## Matching a wanted formation energy within crystals that contain copper

We search 13 crystals that contain copper for a formation energy of −0.684 eV/atom, allowing 0.080 eV/atom. The formation energy of each candidate is computed separately with PBEsol in Quantum ESPRESSO. Earlier calculations already provide the mean nearest-neighbour distance for every candidate, listed here.

\begin{tabular}{lrr}
\hline
candidate & structure & mean nearest-neighbour distance (Å) \\
\hline
InCu2Ag & F-43m & 2.69 \\
Ga4Cu2AsPSe4 & C222 & 2.37 \\
ScAlCu2O4 & P-3m1 & 1.88 \\
FeCuRh4S8 & F-43m & 2.27 \\
CuSn2 & CdI2 type & 2.66 \\
CuSn & NiAs type & 2.59 \\
AlCoCu & half-Heusler & 2.37 \\
CuBr & zinc blende & 2.42 \\
AlIn2Cu3O6 & C2/m & 1.89 \\
BaCuAgO2 & C2/c & 2.02 \\
ScGaCu2O4 & P312 & 1.88 \\
Cu3Pt & C2/m & 2.54 \\
CuP2HO6 & R32 & 1.70 \\
\hline
\end{tabular}

Earlier results for crystals that contain copper show that those with a larger mean nearest-neighbour distance mostly have a higher formation energy. This guides the choice of candidates.

1. The calculation for ScGaCu2O4, the first candidate, yields a formation energy of −1.875 eV/atom.
2. Since the value is below the target, we turn to AlCoCu, with a larger mean nearest-neighbour distance of 2.37 Å. It returns 0.255 eV/atom.
3. Too high. The next choice is BaCuAgO2, whose mean nearest-neighbour distance of 2.02 Å is smaller, and its result is −1.269 eV/atom.
4. The value is short of the target, so we pick FeCuRh4S8, whose mean nearest-neighbour distance is larger at 2.27 Å. The calculation gives −0.530 eV/atom.

The search ends without a match. From the results so far and the rule that guided the search, the wanted crystal should have a mean nearest-neighbour distance between 2.02 Å and 2.27 Å, but none of the untried candidates lies in that range. The closest result was that of FeCuRh4S8, at −0.530 eV/atom.